**Looking through crystals that contain hydrogen for the right density**

Here the task was to find, among 16 crystals that contain hydrogen, a crystal with a density of 9.938 g/cm³ (tolerance 0.300 g/cm³). We worked through them one by one with SevenNet-l3i5 calculations in SevenNet 0.13.0. We already had the mean atomic mass for each candidate, as the table below shows.

| candidate | structure | mean atomic mass (u) |
|---|---|---|
| NaAgPdH4 | P4/nmm | 34.5 |
| CoH3 | R-3c | 15.5 |
| MgHF | P4/nmm | 14.8 |
| NaHF2 | R-3m | 15.5 |
| SnH5CI3N2 | Amm2 | 45.4 |
| HgHF | P4/nmm | 73.5 |
| Na3HF2 | C2/m | 18.0 |
| MoSnH2O6 | R-3 | 31.3 |
| CsKHCl | P4mm | 52.1 |
| PbHF | half-Heusler | 75.7 |
| CaGeH2O4 | I-42d | 22.3 |
| YH2F | P6/mmm | 27.5 |
| NaSr2LiH6 | Fm-3m | 21.1 |
| GaSnH5 | Immm | 27.6 |
| Ni2H | R-3m | 39.5 |
| Ta2H | C2/m | 121.0 |

Earlier work on crystals that contain hydrogen had shown that a higher mean atomic mass mostly meant a higher density, so we chose accordingly.

First up was MgHF. Its density was 2.559 g/cm³.

To bring the value up, the next pick had a higher mean atomic mass. It was HgHF, whose mean atomic mass was 73.5 u, and the result was 9.936 g/cm³.

That result met the target, and we were done after two runs.